### Adjusting biaxial strain in the (0001) plane to reach a chosen mean nearest-neighbour distance in NbWS4 (P-6m2)

Here the biaxial strain in the (0001) plane is varied until the calculated mean nearest-neighbour distance of NbWS4 (P-6m2) lies within 0.0010 Å of 2.4311 Å. All runs use vdW-DF-C09 in SIESTA. Calculations are limited to a fixed set of settings, namely -1.6, -0.8, 0, +0.8 and +1.6 %.

A first calculation at +0.8 % yields 2.4475 Å. The value obtained so far is too high. Because stretching a crystal usually moves its atoms apart, the search moves to 0 %, which gives 2.4418 Å.

A linear estimate based on the last two runs gives about -1.50 %, and the run at the nearest available setting, -1.6 %, results in 2.4312 Å. This meets the target within the allowed tolerance, and the search ends with three runs in total.